### Density as a selection criterion for crystals that contain aluminium

Among 10 crystals that contain aluminium, one is sought whose density lies within 0.300 g/cm³ of 12.772 g/cm³. The density is obtained candidate by candidate from LDA calculations in Quantum ESPRESSO 7.5.

The known mean atomic masses of the candidates are as follows.

| candidate | mean atomic mass (u) |
|---|---|
| Al3Pt2 (P-3m1) | 94.22 |
| Sc2AlGaO6 (P-6m2) | 28.26 |
| Al5GaSb3P3 (Cm) | 55.24 |
| TiTaAl2 (Pmmm) | 70.70 |
| Al2W3Mo3 (R32) | 111.67 |
| AlGa3O6 (R3) | 33.21 |
| AlPt (CsCl type) | 111.03 |
| YScAl2N4 (Pmm2) | 30.48 |
| Nb3AlRu2 (P4/mmm) | 84.64 |
| AlCoW (P3_112) | 89.92 |

Earlier results for crystals that contain aluminium show that those with a higher mean atomic mass mostly have a higher density. This guides the choice of candidate.

Starting with Al5GaSb3P3, one obtains 3.833 g/cm³.

The result falls short of the target. The next candidate is therefore Al2W3Mo3, whose mean atomic mass is higher at 111.67 u, and it yields 12.565 g/cm³.

The result falls within the tolerance of the target, so this is the crystal being sought.